### The minimum direct gap of crystals that contain selenium and a search for a chosen value

My aim was to find a crystal among 9 crystals that contain selenium with a minimum direct gap of 0.42 eV, allowing a deviation of 0.06 eV. Each candidate was calculated separately with PBEsol in SIESTA 5.4.2. The crystal structures used here had already been relaxed with PBE.

The table below lists the mean atomic mass of each candidate, which was already known.

| candidate | structure | mean atomic mass (u) |
|---|---|---|
| Mg6TeSe2S3 | P4/mmm | 44.0 |
| Ge3SnSe3S | R3m | 75.7 |
| Ge4Se5S3 | C2 | 65.1 |
| GeSn2Te2Se | P3m1 | 107.4 |
| Sn2Pb3Te3Se2 | I4mm | 140.0 |
| Sn4SeS7 | R3m | 64.9 |
| La4Se3N2 | Pnnm | 91.2 |
| TeSe2 | P4_32_12 | 95.2 |
| Mg2SeS | P3m1 | 39.9 |

Earlier results for crystals that contain selenium show that those with a higher mean atomic mass mostly have a smaller minimum direct gap. I used this to guide my choice. The first candidate I calculated was Mg6TeSe2S3, and its minimum direct gap came out as 1.80 eV. This was too high, so I chose a crystal with a higher mean atomic mass next: TeSe2, whose mean atomic mass is 95.2 u. It gave 0.88 eV. Because the result was too high, I looked for a higher mean atomic mass and chose GeSn2Te2Se at 107.4 u. I got 0.41 eV. This crystal matches the target of 0.42 eV within the tolerance, which ended my search.